This section determines the thickness of a film with (001) faces for which MgC2 (I4/mmm) has an ionisation energy of 7.055 eV, with a tolerance of 0.005 eV. The calculations were done with VASP at the SCAN level. Structures were taken from a prior relaxation with r2SCAN. Only the settings 8.4, 11.2, 14.1 and 16.9 Å can be run.

At 11.2 Å, the calculated value is 7.083 eV. The value lies above the target. To fix the direction, a further run at 8.4 Å is made. It gives 7.117 eV.

The result moved away from the target. A run on the opposite side, at 14.1 Å, yields 7.056 eV. This is within the tolerance, and the search ends.